Using PBEsol in VASP 6.6.1, I searched for the biaxial strain in the (11-20) plane at which MgAlGaO4 (R3m) has a density of 4.194 g/cm³, to within 0.007 g/cm³. The available runs cover -1.2, 0, +1.2 and +2.4 % and nothing in between.

The first run, at 0 %, gives 4.246 g/cm³. At this point the value was too high, and it is known that stretching a crystal usually lowers its density. Following that, I tried +1.2 %, which gave 4.198 g/cm³. This lies close enough to the target of 4.194 g/cm³, and I stopped after two runs.